## Selection from crystals that contain tin by formation energy

Among 12 crystals that contain tin, a crystal with a formation energy of −1.81 eV/atom within 0.03 eV/atom is sought. The candidates are calculated one after another with PBE+D3(BJ) in VASP 6.6.1.

The volume per atom of each candidate, known from earlier calculations, is listed in the following table.

```
candidate,structure,volume per atom (Å³)
Zn2Sn3S5,I4/mmm,21.321
TiSn4S10,C2/m,21.768
MoSnS4,P2_1/m,19.895
KInSn,half-Heusler,32.945
SnSeS,R3m,22.581
ZrSnSe4,C2/m,25.211
VSn2Se5S,Cm,23.563
MoSnTe2Se2,P3m1,24.693
GaGeSnSb3Te8,Pm,28.932
GeSnSb4Se8,Cm,26.029
TaSnSeS3,Pm,22.322
MgSnO2,P4mm,17.094
```

Earlier results for crystals that contain tin show that those with a larger volume per atom mostly have a higher formation energy. This trend was used to guide the choice of candidates. The first crystal examined is TaSnSeS3, and its formation energy is −0.72 eV/atom. This result is too high, so a crystal with a smaller volume per atom is taken next: MgSnO2, with a volume per atom of 17.094 Å³. It gives −1.81 eV/atom. This crystal is therefore the one that was sought, and the search was concluded after two runs.